This workflow looks for the strain along [111] under uniaxial stress that brings the mean nearest-neighbour distance of AcH2 (fluorite) to 2.5251 Å, with a tolerance of 0.0020 Å. The calculations use PBEsol in VASP 6.6.1. The set of settings for which runs can be carried out is fixed to -2.25, -1.5, -0.75 and 0 %.

The search starts at 0 %, where the result is 2.5283 Å. The current result is too high. Since stretching a crystal usually moves its atoms apart, the next setting is chosen on the side that corrects this, which is -1.5 %. It gives 2.5117 Å. Since the results at -1.5 % and 0 % lie on either side of the target, the next run is placed between them, at -0.75 %. It gives 2.5198 Å. At this point the search stops with no match. The results for -0.75 % and 0 % enclose the target of 2.5251 Å, but both lie outside the tolerance, and no setting exists between them. The closest result belongs to 0 %, which gives 2.5283 Å. A straight line through the two results meets the target at about -0.28 %.